**Finding the pressure that gives HfSn2S6 (C2/m) a target lattice parameter c**

The aim is to find the pressure at which HfSn2S6 (C2/m) has a lattice parameter c of 8.34 Å to within 0.02 Å, using PBE+D3(BJ) in VASP. The settings open to us are limited to 0, 1.5, 3, 4.5 and 6 GPa.

The run at 0 GPa comes out at 8.69 Å. Because pressure usually shortens the lattice parameters, a result that is too high calls for a move towards 3 GPa. That run gives 8.43 Å. Linearly, the target should lie near 4.0 GPa. The closest setting available is 4.5 GPa, and it gives 8.35 Å. That is within the tolerance of the target, so the search stops here.